## What biaxial strain in the (001) plane gives V2WO8 (Cmm2) the strain normal to the plane we want?

At which biaxial strain in the (001) plane does the strain normal to the plane of V2WO8 (Cmm2) reach -0.489 %, give or take 0.100 %? Calculations with PBEsol in VASP can answer that. The possible settings are -1, -0.5, +0.5 and +1 %. Runs at other values are not an option.

We start at +1 % and get -0.976 %.
With the current value too low, we can use a simple physical fact. A crystal that is stretched in a plane usually gets thinner across it. Following this, the search moves to -0.5 % and obtains 0.553 %.
On a straight line through the last two points, the target sits at about +0.52 %. The closest setting available is +0.5 %, with a result of -0.526 %.
This meets the target of -0.489 % within the tolerance, so no further runs are needed. In all, the search took three runs.

Here is the full list of runs, set out in the order in which they were made.

```
strain (%)  normal strain (%)
1                      -0.976
-0.5                    0.553
0.5                    -0.526
```